The task is to find the share of Ni replaced by Pd giving YAlNi (P-62m) a mean nearest-neighbour distance of 2.76 Å, to within 0.01 Å. Runs are done with r2SCAN in VASP. Runs are possible only at 0, 33.3, 66.7 and 100 %.

The first result, at 0 %, is 2.68 Å.

Since the first run, at an extreme setting, came out too low, settings on only one side are left. Next: 33.3 %, giving 2.70 Å.

The last step moved toward the target without reaching it. At 66.7 %, further on, the result is 2.73 Å.

The change went the right way but not far enough. Moving on to 100 % gives 2.77 Å.

The target, 2.76 Å, is met within tolerance. Search complete.

Exactly 2.76 Å would follow at about 91.7 %, interpolating between the runs.